A wanted density within a set of crystals that contain niobium

The task is to find, among 11 crystals that contain niobium, one whose density is 8.375 g/cm³ to within 0.200 g/cm³. Each candidate is calculated in turn with r2SCAN in VASP 6.6.1.

We do know one thing in advance: the mean atomic mass of each candidate, listed below.

| candidate | mean atomic mass (u) |
|---|---|
| TiTaNbAl9 (Fmm2) | 47.0 |
| NbCu (NiAs type) | 78.2 |
| Ta2NbP3 (P-6) | 91.3 |
| NbSi3C4 (Cmmm) | 28.2 |
| YNb (WC type) | 90.9 |
| TaNbWSi6 (I4mm) | 69.6 |
| ZrNbN2 (P4/mmm) | 53.0 |
| Nb4WC5 (R-3m) | 61.6 |
| HfTa2NbC4 (C2/m) | 85.2 |
| Nb4C3N (Pmm2) | 52.7 |
| ScNbH2 (Pmmm) | 35.0 |

The search is guided by a trend seen in earlier results for crystals that contain niobium, where a higher mean atomic mass mostly goes with a higher density.

Our first calculation is for TaNbWSi6, with a result of 8.155 g/cm³. We fell short, so next comes NbCu, whose mean atomic mass of 78.2 u is higher. Its result is 7.962 g/cm³. The result for NbCu moved away from the target, against the rule of thumb. So mean atomic mass is not all that counts, and we carry on with the search. To bring the result up, we pick a crystal with a higher mean atomic mass, namely YNb at 90.9 u. The calculation gives 6.374 g/cm³. Here the rule of thumb fails: YNb takes us further from the target. The mean atomic mass alone does not decide the result, but we continue. We fell short, so next comes Ta2NbP3, whose mean atomic mass of 91.3 u is higher. Its result is 8.461 g/cm³. This crystal meets the target of 8.375 g/cm³ within the tolerance, so it is the one we were looking for. The search took four runs.